This search looks for the share of In replaced by Al that brings the mean nearest-neighbour distance of Ga2In6Te3Se5 (Pm) to 2.501 Å within 0.001 Å. All runs use r2SCAN+D3(BJ) in GPAW 26.7.0. The available settings are 0, 16.7, 66.7, 83.3 and 100 %, and runs at settings in between are not possible.

A first run at 83.3 % comes out at 2.503 Å. Next comes 66.7 %, because the value is too high and one run alone does not tell which way to go. This gives 2.508 Å. Next comes 100 %, on the other side, because the last step moved away from the target. The result is 2.501 Å. Being within the tolerance, this result concludes the search.